### Finding the share of Ge replaced by Si at which ZnGeAs2 (Ama2) reaches a target volume per atom

To find the share of Ge replaced by Si that brings the volume per atom of ZnGeAs2 (Ama2) to 22.5 Å³ (tolerance 0.1 Å³), we ran a series of r2SCAN calculations in VASP. Within this study, runs can be made at 0, 25, 50, 75 and 100 % and at no other setting.

Our initial setting of 0 % gives 22.7 Å³. 25 % was tried next, because the first run, made at the end of the range of settings, gave a value that was too high and left candidates on one side only. It gave 22.4 Å³. Since this result is within the tolerance, no further runs were needed. In total, the search took two runs.